At which biaxial strain in the (0001) plane does the volume per atom of Zn2CdHgS4 (P3m1) reach 22.28 Å³, within 0.06 Å³? Calculations with PET-MAD-S 1.6 in UPET are used to answer this question. Calculations are available only at the following settings: -2, -1, 0, +1 and +2 %.

The first run, at 0 %, gives 22.54 Å³. It is well established that stretching a crystal usually gives it more volume. As the current result was too high, the setting -2 % was the sensible next choice, and it returned 21.97 Å³. On a linear estimate from the last two runs, the target lies near -0.9 %. The nearest setting on offer is -1 %, with a result of 22.26 Å³. The value is acceptably close to 22.28 Å³, and no further runs are required.